Target strain normal to the plane of MgSnN2 (P3m1): search over biaxial strain in the (11-20) plane

Which biaxial strain in the (11-20) plane gives MgSnN2 (P3m1) a strain normal to the plane of 1.460 %, within 0.100 %? This is determined with MACE-MPA-0 in MACE. The available settings are limited to -1.6, -0.8, +0.8 and +1.6 %.

The search starts at +1.6 %, with a result of -1.223 %. The value so far is too low. Since a crystal that is stretched in a plane usually gets thinner across it, the next run uses +0.8 %, which gives -0.633 %.

Taking the last two runs as a straight line, the target falls at about -2.04 %. The closest setting available, -1.6 %, yields 1.424 %. This meets the target within the tolerance. The search ends after three runs.